Finding the biaxial strain in the (100) plane that gives SnO2 (rutile) the wanted maximum zone-centre phonon frequency without LO shift

Question: at which biaxial strain in the (100) plane does SnO2 (rutile) reach a maximum zone-centre phonon frequency without LO shift of 739 cm⁻¹, to within 1 cm⁻¹? The answer comes from PBEsol calculations run in VASP. The available runs cover -3.6, -2.4, -1.2 and 0 %, and nothing in between or beyond.

The first run, at 0 %, gives 734 cm⁻¹. At the end of the range, the first run gave a value that is too low. That leaves settings on one side only. Next is −1.2 %, which gives 740 cm⁻¹. It is within the tolerance, so the search is done after two runs. For exactly 739 cm⁻¹, interpolation between the runs suggests about −1.00 %.